Which of 15 crystals that contain cobalt has a formation energy of 0.116 eV/atom, within 0.020 eV/atom? We calculate the formation energy with PBE in GPAW 26.7.0, one candidate at a time. Already known for each candidate is the mean atomic mass, listed here:

```
candidate      structure  mean atomic mass (u)
CoPd3Si2Ge2           Pm                    72
Co2Cu3AgSn2         Amm2                    82
CoPdRu2Si8          P4mm                    49
HfTa2NbCo6Ge2       P3m1                    94
Co5Ag6Au            P3m1                    95
CoPd3Si3Ge            Pm                    67
Co3CuTe4            P2/m                    94
Ti3Co2Mo            Fmm2                    60
TiNb2Co8Mo         P-4m2                    67
CoPt3Si8            Cmmm                    72
Mn2CoAuSb2           R3m                   102
CoRu7               Pmmm                    96
CoIrSi2           P4/mmm                    77
InCo2Ni           I4/mmm                    73
CoRu2W            P4/mmm                   111
```

The choice follows a trend seen in earlier results for crystals that contain cobalt. Those with a higher mean atomic mass mostly have a higher formation energy.

1. The candidate Co5Ag6Au goes first and gives 0.250 eV/atom.
2. Since the value is too high, we choose Co2Cu3AgSn2, whose mean atomic mass is lower at 82 u. Its result is 0.126 eV/atom.

This crystal is the one the search looks for, and the search ends after two runs.